Tuning the density of Si6GeC5 (P31m) by strain along [11-20] under uniaxial stress

Si6GeC5 (P31m): which strain along [11-20] under uniaxial stress gives a density of 3.550 g/cm³, to within 0.007 g/cm³? Calculations with PBE in VASP 6.6.1 should answer this. We are restricted to -3, -1.5, 0, +1.5 and +3 %. Any other setting cannot be run.

Began at −3 % and got 3.565 g/cm³. 0 % next, because the value is too high and stretching a crystal usually lowers its density. Result: 3.489 g/cm³.

Target bracketed by −3 % and 0 %. Run at −1.5 % in between gives 3.528 g/cm³. Search ended without a match. The target (3.550 g/cm³) falls between the results for −3 % and −1.5 %, which are adjacent settings, yet both are outside tolerance. −3 % comes nearest with 3.565 g/cm³. Linear interpolation puts the target at roughly −2.4 %.